Among 14 elemental crystals, one is sought with a bulk modulus of 65.81 GPa, within 10.00 GPa. Since each bulk modulus must be calculated with CHGNet 0.3.0 in the chgnet package, the candidates are taken one by one.

The following table gives the volume per atom of the candidates, as obtained in earlier calculations.

<table>
<tr><th>candidate</th><th>structure</th><th>volume per atom (Å³)</th></tr>
<tr><td>Si</td><td>I4/mmm</td><td>21.5</td></tr>
<tr><td>Nb</td><td>bcc</td><td>18.5</td></tr>
<tr><td>C</td><td>diamond</td><td>5.7</td></tr>
<tr><td>Co</td><td>fcc</td><td>10.8</td></tr>
<tr><td>Si</td><td>diamond</td><td>20.4</td></tr>
<tr><td>Ru</td><td>fcc</td><td>14.0</td></tr>
<tr><td>Pt</td><td>R-3m</td><td>15.7</td></tr>
<tr><td>Cu</td><td>fcc</td><td>11.8</td></tr>
<tr><td>Ir</td><td>fcc</td><td>14.6</td></tr>
<tr><td>Rh</td><td>fcc</td><td>14.2</td></tr>
<tr><td>Al</td><td>fcc</td><td>16.5</td></tr>
<tr><td>Ti</td><td>fcc</td><td>17.4</td></tr>
<tr><td>W</td><td>bcc</td><td>16.2</td></tr>
<tr><td>Ta</td><td>bcc</td><td>18.4</td></tr>
</table>

Since earlier results for elemental crystals show that a larger volume per atom mostly comes with a lower bulk modulus, the candidates are chosen with this in mind.

The search opens with Ru. Its bulk modulus is 283.82 GPa. The result exceeds the target. The next candidate therefore has a larger volume per atom: Si (I4/mmm) (21.5 Å³), which gives 64.45 GPa. Since this is within the tolerance, this crystal is the one that was looked for.